Finding the biaxial strain in the (0001) plane that gives HfSe2 (R-3m) the wanted volume per atom

At which biaxial strain in the (0001) plane does the volume per atom of HfSe2 (R-3m) reach 26.44 Å³, within 0.10 Å³? I ran rev-vdW-DF2 calculations in Quantum ESPRESSO to find out. Calculations were possible at -3, -1.5, 0, +1.5 and +3 %, and at no other settings.

Starting at 0 % gives 25.81 Å³.

Stretching a crystal usually gives it more volume. Given that the value is too low, +1.5 % is the sensible next setting, and it gives 26.38 Å³.

Close enough to the target of 26.44 Å³. Done after two runs.